The question here is at which biaxial strain in the (100) plane the density of Cu2SeS (P3m1) reaches 5.518 g/cm³, within 0.005 g/cm³. Calculations with SevenNet-l3i5 in SevenNet 0.13.0 are used to answer it. Calculations are available only at the following settings: -3, -2, -1 and 0 %.

The search opens with a run at 0 %, which gives 5.412 g/cm³. The value so far is too low. Since stretching a crystal usually lowers its density, the next setting to try is -1 %, which gives 5.440 g/cm³. The last two runs, joined by a straight line, suggest about -3.8 %. We therefore try -3 %, the nearest available setting, which gives 5.521 g/cm³. Since this agrees with 5.518 g/cm³ within the tolerance, the search is complete after three runs.